# How I found the biaxial strain in the (001) plane for a chosen strain normal to the plane in Sr2TiNbO6 (P4/mmm)

I wanted to find the biaxial strain in the (001) plane at which Sr2TiNbO6 (P4/mmm) has a strain normal to the plane of 1.840 %, give or take 0.200 %, and used MACE-MPA-0 in MACE 0.3.16 to get there. For this I'm restricted to runs at -3, -1.5, +1.5 and +3 %.

My first run was at -1.5 %, which gives 0.929 %. The result so far is too low, and a crystal that is stretched in a plane usually gets thinner across it. That points to -3 %, and the run there gave 1.942 %. That meets the target within the tolerance, after two runs. Between the runs, an interpolation puts exactly 1.840 % at about -2.85 %.